Selecting from crystals of space group R-3c by their elastic constants C11

The target is an elastic constant C11 of 61 GPa, with a tolerance of 10 GPa, and the candidates are 12 crystals of space group R-3c. Their elastic constant C11 is calculated one by one with PBEsol in VASP.

The formation energy of each candidate, known from earlier calculations, is listed in the table below.

| candidate | formation energy (eV/atom) |
|---|---|
| In2O3 | -1.66 |
| AlBO3 | -2.83 |
| Sc2O3 | -3.63 |
| LuBO3 | -3.14 |
| ScBO3 | -3.11 |
| TeO3 | -0.94 |
| CaSe3C | -0.30 |
| MgSiO3 | -2.63 |
| ScBS3 | -1.09 |
| ScBSe3 | -0.76 |
| NaNO3 | -1.06 |
| ZnSiO3 | -1.99 |

Earlier results suggest a useful rule for crystals of space group R-3c: where the formation energy is higher, the elastic constant C11 is mostly lower. The search followed this rule in choosing candidates.

As a starting point, LuBO3 is calculated, giving an elastic constant C11 of 295 GPa. This is too high, so a crystal with a higher formation energy is tried next: ScBS3, whose formation energy is -1.09 eV/atom. It gives 146 GPa. Since the result lies above the target, the next candidate should have a higher formation energy. This is CaSe3C, with -0.30 eV/atom, and its calculation gives 57 GPa. This value meets the target within the tolerance, so this crystal is the one being looked for.